At which biaxial strain in the (110) plane does the minimum direct gap of GaAs (zinc blende) reach 0.60 eV, within 0.02 eV? This was determined with r2SCAN+D3(BJ) calculations in GPAW 26.7.0. Before these calculations, the structures had been relaxed with r2SCAN. Runs are restricted to -1, 0, +1 and +2 %.

At 0 %, the initial value is 1.01 eV. With the result too high and no direction yet known, a second calculation at −1 % gives 1.08 eV. Since the result moved the wrong way, +1 % is tried next, which lies on the other side and gives 0.81 eV. A straight line through the last two runs reaches the target at about +2.6 %. The nearest available setting is +2 %, which gives 0.61 eV. That is close enough to 0.60 eV, and the search concludes after four runs.